Among 13 crystals that contain aluminium, a crystal is sought with an effective hole mass of 0.6 mₑ, within a tolerance of 0.1 mₑ. The effective hole mass of each candidate is calculated in turn with mBJ, using VASP. The crystal structures had been relaxed beforehand with r2SCAN.

The band gap of each candidate is known from earlier calculations and is listed below.

| candidate | band gap (eV) |
|---|---|
| InAlSb2 (R3m) | 1.0 |
| AlGa4InN6 (P3m1) | 1.9 |
| AlInO3 (R-3) | 4.4 |
| Al6Sb2As3P (Pm) | 1.4 |
| Al2GaB2As5 (Imm2) | 1.0 |
| LaYAl2O6 (Imm2) | 5.0 |
| Al4Ga2As3P3 (Pm) | 2.0 |
| Sc4AlIn3N8 (Pm) | 2.1 |
| AlInSe3 (R-3) | 1.0 |
| AlInS3 (R-3) | 2.5 |
| AlGaInSb3 (P3m1) | 0.5 |
| La2ScAlO6 (C2/m) | 4.3 |
| La2YAlO6 (C2/m) | 4.1 |

Earlier results for crystals that contain aluminium show that those with a larger band gap mostly have a larger effective hole mass, and this guides the choice of candidates. For Al4Ga2As3P3, the first candidate, the calculation yields 0.3 mₑ. To raise the result, the search moves to a larger band gap, selecting AlInS3 (2.5 eV). The value obtained is 0.8 mₑ. Drawing a straight line through the two most recent results, the target corresponds to a band gap of approximately 2.3 eV. The closest remaining candidate is Sc4AlIn3N8, at 2.1 eV, which gives 0.6 mₑ. The result matches the target of 0.6 mₑ, so this crystal is the one sought.